Selecting by volume per atom from a set of crystals of space group P2/c

Problem: among 10 crystals of space group P2/c, find one with a volume per atom within 0.5 Å³ of 20.2 Å³. Method: HSE06, in the unnamed plane-wave code, calculating one candidate after another.

The mean atomic mass is already known for every candidate, as listed below.

| candidate | mean atomic mass (u) |
|---|---|
| MgWO4 | 45.36 |
| Ta2Pd5Ir5 | 154.59 |
| ScTaO4 | 48.32 |
| MgWSe4 | 87.34 |
| CaCuAuSn2 | 107.60 |
| TaGaO4 | 52.44 |
| NbGaO4 | 37.77 |
| MgWS4 | 56.06 |
| AlGaCu2O4 | 35.97 |
| MnWO4 | 50.46 |

Among crystals of space group P2/c, a higher mean atomic mass mostly goes with a larger volume per atom, according to earlier results. This helps us choose the next candidate.

Our first choice is TaGaO4, which gives 10.6 Å³.

We are below the target, so we move to CaCuAuSn2, with a higher mean atomic mass of 107.60 u. Its result is 23.1 Å³.

Drawing a straight line through the last two points, we expect the target near a mean atomic mass of 94.80 u. The closest remaining candidate is MgWSe4, at 87.34 u, which yields 23.6 Å³.

Here the guide fails, since MgWSe4 moved away from the target. The mean atomic mass is only part of the story, so we keep searching. We are above the target, so we move to MgWS4, with a lower mean atomic mass of 56.06 u. Its result is 20.4 Å³.

Since this crystal meets the target, the search is finished after four runs.